Selecting from crystals of space group F-43m that contain chlorine by density

Which of 10 crystals of space group F-43m that contain chlorine has a density of 5.043 g/cm³, within 0.100 g/cm³? We compute the density one candidate at a time with PBE in VASP 6.6.1. The known mean atomic mass of each candidate:

| candidate | mean atomic mass (u) |
|---|---|
| SnBr4Cl | 79 |
| Zr4AlCl | 71 |
| GeCl5 | 42 |
| Hf4Cl3 | 117 |
| Cd3Cl2 | 82 |
| BiCl4F | 62 |
| Al5Cl | 28 |
| AuBiCl4 | 91 |
| ZrHCl4 | 39 |
| HoAuCl4 | 84 |

Following earlier results for crystals of space group F-43m that contain chlorine, in which a higher mean atomic mass mostly came with a higher density, the choice is made accordingly. For Al5Cl, the first candidate, the result is 2.414 g/cm³. Since the value is too low, we pick HoAuCl4 with its higher mean atomic mass (84 u) and obtain 6.308 g/cm³. From a straight line through the last two points, the mean atomic mass should be near 66 u. We choose BiCl4F, with 62 u, and obtain 4.880 g/cm³. The last two results, joined by a straight line, suggest a mean atomic mass of roughly 65 u. The remaining candidate nearest to it, Zr4AlCl at 71 u, yields 5.215 g/cm³. No untried candidate has a mean atomic mass between 62 u and 71 u, the range indicated by the results and the search rule. The search therefore ends after four runs without a match, with BiCl4F closest at 4.880 g/cm³.